**Biaxial strain in the (0001) plane as a handle on the mean nearest-neighbour distance of Si3Ge (P3m1)**

What we want is the biaxial strain in the (0001) plane at which Si3Ge (P3m1) has a mean nearest-neighbour distance of 2.376 Å, give or take 0.002 Å. To find it, we run PET-OMat-S calculations in UPET 0.3.1. The runs available to us cover -1.6, -0.8, 0, +0.8 and +1.6 %, and nothing in between.

First we try +0.8 %, which gives 2.393 Å.

With the value too high, and given that stretching a crystal usually moves its atoms apart, the next setting to try is -0.8 %. It gives 2.375 Å. So we are within the tolerance of the target and can stop here.